## Biaxial strain in the (0001) plane as a control of the static permittivity in La2O3 (P-3m1)

For La2O3 (P-3m1), we seek the biaxial strain in the (0001) plane giving a static permittivity of 31.55, with a tolerance of 0.40, from PBEsol calculations carried out in VASP 6.6.1. Calculations are available only at -3, -1.5, 0, +1.5 and +3 %.

A first run at 0 % returns 26.19. This is below the target, and a single run does not show which way to move, so a second run is made at -1.5 %. It gives 24.51.

A straight line through the last two runs reaches the target at about +4.8 %. The nearest available setting, +3 %, gives 31.59. The target of 31.55 is thus met within the tolerance, and the search stops here.